We look among 13 crystals of space group I-4m2 for one with a band gap of 2.237 eV, within 0.090 eV. Each candidate is calculated separately with vdW-DF-cx in SIESTA. Earlier calculations give the mean nearest-neighbour distance of each candidate, as listed in the table below.

| candidate | mean nearest-neighbour distance (Å) |
|---|---|
| Sc2AlN3 | 2.02 |
| Sc2H2C | 2.02 |
| AlGa2As3 | 2.48 |
| SnBN2Cl | 1.81 |
| HfTiO4 | 1.98 |
| Al3As2P | 2.44 |
| TiBN2Cl | 1.76 |
| Ge2Sn3C | 2.49 |
| In3SbP2 | 2.64 |
| ZrTiO4 | 1.98 |
| Mg2Zn3O5 | 1.99 |
| Y2AsPSe8 | 2.46 |
| Ge5Sn | 2.54 |

In earlier work on crystals of space group I-4m2, crystals with a larger mean nearest-neighbour distance mostly had a smaller band gap. We rely on this trend, within crystals of space group I-4m2, to pick the next candidate.

The first calculation, for Sc2AlN3, gives 2.066 eV.

With the value too low, the next choice is ZrTiO4, which has a smaller mean nearest-neighbour distance of 1.98 Å and gives 2.183 eV.

The search ends here, since this is the crystal we wanted.